## Screening of crystals that contain phosphorus for a target estimated Vickers hardness

This record covers a search among 9 crystals that contain phosphorus for an estimated Vickers hardness of 5.0 GPa within 0.1 GPa. The estimated Vickers hardness of each candidate was calculated individually, using MACE-MPA-0+D3(BJ) in MACE. Earlier calculations had given the following values of bulk modulus for the candidates.

```json
[
  {"candidate": "Ga2AsP", "structure": "R3m", "bulk modulus (GPa)": 81},
  {"candidate": "AlGa2InSbP3", "structure": "Pm", "bulk modulus (GPa)": 72},
  {"candidate": "Al4SbAs2P", "structure": "P3m1", "bulk modulus (GPa)": 84},
  {"candidate": "Al2GaInP4", "structure": "P-4m2", "bulk modulus (GPa)": 90},
  {"candidate": "Al4InSb4P", "structure": "I-4", "bulk modulus (GPa)": 59},
  {"candidate": "In3AsP2", "structure": "P6_3mc", "bulk modulus (GPa)": 65},
  {"candidate": "In4SbAs2P", "structure": "P3m1", "bulk modulus (GPa)": 56},
  {"candidate": "Al3As2P", "structure": "Imm2", "bulk modulus (GPa)": 94},
  {"candidate": "Ga4SbAs2P", "structure": "P3m1", "bulk modulus (GPa)": 70}
]
```

Previous results for crystals that contain phosphorus had shown that a higher bulk modulus was mostly accompanied by a higher estimated Vickers hardness, and the next pick was based on this.

Run one was done for Al4InSb4P and gave 3.8 GPa. The value was below the target. AlGa2InSbP3 followed, with a higher bulk modulus of 72 GPa, and yielded 4.4 GPa. Drawing a straight line through the last two points gave a bulk modulus of about 85 GPa. Al4SbAs2P, with 84 GPa, was nearest among those left and yielded 5.0 GPa. This crystal satisfied the criterion, and the search was closed.